To find a crystal among 15 crystals that contain potassium whose formation energy equals -2.99 eV/atom within 0.08 eV/atom, we calculated the formation energy candidate by candidate using PBE in VASP 6.6.1. Earlier calculations provide the volume per atom for each candidate, and these values are collected in the following table.

| candidate | volume per atom (Å³) |
|---|---|
| K2ICl (R-3m) | 39.0 |
| K3NaTa2Nb2O12 (P-4m2) | 13.0 |
| KAs4IO6 (P6/mmm) | 19.9 |
| KYTi2O6 (Amm2) | 12.1 |
| KNaLi2I2Cl2 (R3m) | 27.7 |
| K4TaBiSb2O12 (I4/mmm) | 13.6 |
| K3BiS4 (Cmc2_1) | 31.3 |
| K2ReBr3Cl3 (R3m) | 31.2 |
| KMgSb (P4/nmm) | 32.6 |
| KNiF3 (cubic perovskite) | 13.6 |
| RbK2Cr2AgO8 (P-3m1) | 17.2 |
| KAlGeO4 (P6_3) | 16.0 |
| KLaTeS (R3m) | 34.2 |
| K2LiP (Cmcm) | 29.1 |
| RbK3Pd6Te8 (C2) | 31.8 |

The choice of candidates was guided by earlier results for crystals that contain potassium, in which a larger volume per atom mostly goes together with a higher formation energy. The initial calculation, for KAlGeO4, gives -2.28 eV/atom. The value exceeds the target, and we therefore selected KYTi2O6, whose volume per atom of 12.1 Å³ is smaller. Its calculation gives -3.01 eV/atom. With agreement within the tolerance, this crystal is the one sought, found after two runs.